Using r2SCAN in the unnamed code, we calculate the effective electron mass of 8 crystals of space group I-4m2 one by one until a value of 0.10 mₑ, within 0.01 mₑ, is found. For each candidate, the band gap from earlier calculations is given below.

```
candidate  band gap (eV)
Al2In3P5           1.659
LuScV2O8           3.149
Ga2CuPSe2          0.563
Si4SnC5            1.440
Ga3In2N5           0.862
ZnCd2Se2S          1.325
In3AsP2            0.682
RbMg2AsSe          1.000
```

Earlier results for crystals of space group I-4m2 link a larger band gap to a larger effective electron mass in most cases, and the candidates are chosen accordingly. The calculation begins with RbMg2AsSe and yields 0.18 mₑ. To lower the result, we select Ga3In2N5, with a smaller band gap of 0.862 eV. Its value is 0.10 mₑ. With a result matching 0.10 mₑ, this crystal is the one sought, identified after two runs.